We want to find which of 16 crystals of three elements has a Debye temperature of 372.8 K, within 10.0 K. We calculate the Debye temperature for one candidate at a time with SevenNet-l3i5 in SevenNet.

Earlier calculations give the volume per atom of each candidate, as listed below.

```
candidate         volume per atom (Å³)
AlAsO4 (P3_221)                 14.503
Ba4CaO5 (I4/m)                  20.523
NbNi2Rh (P4/mmm)                13.459
FeCoNi6 (P4/mmm)                10.916
NbVW2 (P2/m)                    15.936
Mg3ZnO4 (R-3m)                   9.779
LuYO3 (P3m1)                    13.330
FePdSn2 (P6/mmm)                19.876
MnFe6Co (P4/mmm)                11.441
Zn3CdTe4 (P-43m)                31.191
HfCo4Mo (F-43m)                 12.806
MgGaIn2 (I-4m2)                 23.482
AgHF2 (R-3m)                    14.906
LiMg2Au (P-3m1)                 18.675
ZrHfN2 (P4/nmm)                 11.975
HfWO5 (Cc)                      12.739
```

For crystals of three elements, earlier results link a larger volume per atom to a lower Debye temperature in most cases, and this guides the choice. We begin the search with MgGaIn2. Its Debye temperature comes out as 71.2 K. This is below the target, so we pick a crystal with a smaller volume per atom next: ZrHfN2, with a volume per atom of 11.975 Å³. It gives 497.2 K. A straight line through the last two results places the target at a volume per atom of about 15.335 Å³. Of the remaining candidates, AgHF2 comes closest (14.906 Å³), and it gives 146.9 K. Drawing a straight line through the last two points, we find the target at a volume per atom of roughly 13.016 Å³. We choose HfCo4Mo, whose volume per atom of 12.806 Å³ lies closest, and obtain 370.9 K. That is close enough to 372.8 K, and the search ends with this crystal.